## Search for the share of S replaced by Se that gives Nb2PdS6 (single layer) the wanted formation energy

The aim is to find the share of S replaced by Se at which Nb2PdS6 (single layer) has a formation energy of −0.8074 eV/atom (within 0.0060 eV/atom), using PBE calculations carried out with Quantum ESPRESSO. At 0, 16.7, 50, 83.3 and 100 %, and at no other setting, runs could be performed.

At 100 %, the initial value is −0.7086 eV/atom. The first run was made at one end of the available range, and its result was too high. Only settings on one side of it therefore remain, and the next run uses 83.3 %, which gives −0.7317 eV/atom. A straight line through the last two runs reaches the target at about 29 %. The nearest available setting is 16.7 %, which gives −0.8108 eV/atom. Since this is within the tolerance, no further runs are needed, and the search is complete after three runs.